## Finding the share of P replaced by As that gives MoP (WC type) a chosen density

At which share of P replaced by As does the density of MoP (WC type) come to 9.00 g/cm³, within 0.08 g/cm³? Calculations with SCAN+rVV10 in VASP answer this. Runs are available only at the following settings: 0, 33.3, 66.7, 83.3 and 100 %.

Starting at 0 %, the calculation gives 7.39 g/cm³. The search started at one end of the range of settings. That first value was too low, so the search has to head the other way. Trying 66.7 % gives 8.50 g/cm³. A linear estimate from the last two runs points to about 97 %. The run is made at 100 %, the nearest available setting, and yields 8.99 g/cm³. That falls within the tolerance, which completes the search in three runs.

The table below lists all of these runs in the order in which they were made.

| share replaced (%) | density (g/cm³) |
|---|---|
| 0 | 7.39 |
| 66.7 | 8.50 |
| 100 | 8.99 |